We search 11 crystals of four elements for one with a formation energy of -0.423 eV/atom, give or take 0.090 eV/atom, running PBE in SIESTA 5.4.2 for one candidate at a time. The volumes per atom of the candidates come from earlier calculations and are listed below.

<table>
<tr><th>candidate</th><th>structure</th><th>volume per atom (Å³)</th></tr>
<tr><td>MgZnW2O8</td><td>P2</td><td>11.42</td></tr>
<tr><td>Zn3Cd3Se2S4</td><td>P3m1</td><td>23.90</td></tr>
<tr><td>TaPb2BiO6</td><td>Amm2</td><td>17.77</td></tr>
<tr><td>Cd4Te2SeS</td><td>P3m1</td><td>32.09</td></tr>
<tr><td>BaNi2SiGe</td><td>I4mm</td><td>20.10</td></tr>
<tr><td>SrHf2PbO6</td><td>P4mm</td><td>14.40</td></tr>
<tr><td>ScZrHf2N</td><td>Cmcm</td><td>18.85</td></tr>
<tr><td>V2RuWO10</td><td>Pmn2_1</td><td>15.75</td></tr>
<tr><td>K2TaNbO6</td><td>R3m</td><td>13.18</td></tr>
<tr><td>TiNbSiC</td><td>R3m</td><td>13.77</td></tr>
<tr><td>TaNbMoP3</td><td>Amm2</td><td>15.54</td></tr>
</table>

Earlier results for crystals of four elements show that those with a larger volume per atom mostly have a higher formation energy. This guides the choice of candidates. The calculation for TiNbSiC, our first pick, gives -0.626 eV/atom. Too low. We pick TaNbMoP3 with a larger volume per atom of 15.54 Å³ and obtain -0.876 eV/atom. The result for TaNbMoP3 moves away from the target, against the rule of thumb. So the volume per atom is not all that counts, and we continue. We need a higher value and turn to ScZrHf2N, with a larger volume per atom of 18.85 Å³. It returns -0.797 eV/atom. Below target, so a larger volume per atom is next: BaNi2SiGe (20.10 Å³) gives -0.486 eV/atom. This is the crystal we want, and the search ends.